**Finding the strain along [100] under uniaxial stress that gave IrO2 (rutile) a set maximum zone-centre phonon frequency without LO shift**

The question was at which strain along [100] under uniaxial stress the maximum zone-centre phonon frequency without LO shift of IrO2 (rutile) came to 751.82 cm⁻¹, within 0.60 cm⁻¹. This was answered by r2SCAN calculations in the unnamed code. Settings available for the runs: -2, -1, 0, +1 and +2 %. Nothing in between could be run.

Run 1 was made at +2 % and gave 748.46 cm⁻¹. The result of the first run, made at an end of the range of settings, was too low. That left only the settings on one side. 0 % was tried next and gave 755.07 cm⁻¹. Fitting a straight line to the last two runs gave about +1.0 %. The closest setting on hand, +1 %, was run next and gave 751.89 cm⁻¹. That met the target within the tolerance. The search was closed after three runs.